Question: which of 13 crystals of space group I4_1md has an effective hole mass of 1.70 mₑ, within 0.07 mₑ? Effective hole mass was calculated one candidate at a time with PBEsol in VASP. The table lists the band gap for each candidate, from previous calculations.

```
candidate   band gap (eV)
MgAl2Se2S2           1.73
TaN                  0.54
Sb2TeS2              1.00
BaSrS3               1.39
ZrSnO4               2.23
GeSnO4               1.04
HfTiO4               2.37
Au2BrCl              1.52
HfGeO4               1.96
SiCO4                4.89
TaCrO4               0.88
ZrTiO4               2.34
ScTaO4               3.17
```

Previous results for crystals of space group I4_1md say that a larger band gap mostly means a larger effective hole mass, at least within this group. The search relies on that.

I started with TaN. Result: 0.17 mₑ. That is below target. Next is ScTaO4, with a larger band gap of 3.17 eV. Result: 2.23 mₑ. From a straight-line estimate the target should lie at a band gap of about 2.49 eV. Next is HfTiO4 (2.37 eV), giving 2.17 mₑ. Too high. Moving to a smaller band gap, I ran MgAl2Se2S2 (band gap 1.73 eV) and got 0.47 mₑ. A linear estimate through the last two runs gives about 2.19 eV in band gap. The closest candidate not yet run is ZrSnO4, at 2.23 eV. It gives 1.76 mₑ. That is close enough to 1.70 mₑ to be within the tolerance, so this crystal is the one sought.